You want to know what pressure brings the change in volume per atom of CuBr (zinc blende) to -3.371 %, give or take 0.100 %. I find out with PBEsol in GPAW. The available runs cover 0.5, 1, 1.5 and 2 GPa, with nothing in between.

At 1 GPa, the first run comes out at -1.744 %.

That is too high, and one run does not tell me which way to go, so I make a second run at 1.5 GPa. It gives -2.553 %.

Going by a straight line through the last two points, the target lies at about 2.01 GPa. So I take 2 GPa, the nearest setting, which gives -3.322 %.

It falls within the tolerance, which ends the search after three runs.